The aim is to find, among 9 crystals of space group P4/nmm that contain fluorine, one with an elastic constant C33 of 92.8 GPa, give or take 2.0 GPa. Candidates are calculated one by one with PBEsol in Quantum ESPRESSO 7.5. Here is the mean nearest-neighbour distance for each candidate, taken from earlier calculations.

| candidate | mean nearest-neighbour distance (Å) |
|---|---|
| SrZnNF | 2.2679 |
| LaTeF | 2.8091 |
| SrZnPF | 2.4554 |
| CaZnSbF | 2.5350 |
| SrZnSbF | 2.6012 |
| PbBrF | 2.7458 |
| BaLiTeF | 2.7113 |
| CaZnAsF | 2.4386 |
| SrZnAsF | 2.5078 |

Previous results for crystals of space group P4/nmm that contain fluorine point to a simple pattern. Where the mean nearest-neighbour distance is larger, the elastic constant C33 is mostly lower, and the search follows that. For the first candidate, PbBrF, the calculated elastic constant C33 is 46.3 GPa. That is too low, so a crystal with a smaller mean nearest-neighbour distance is next: SrZnAsF, whose mean nearest-neighbour distance is 2.5078 Å. It gives 80.1 GPa. Using a linear estimate, a mean nearest-neighbour distance of about 2.4184 Å should hit the target. The best match left is CaZnAsF, with 2.4386 Å, and its result is 92.4 GPa. This crystal meets the target, so the search is done.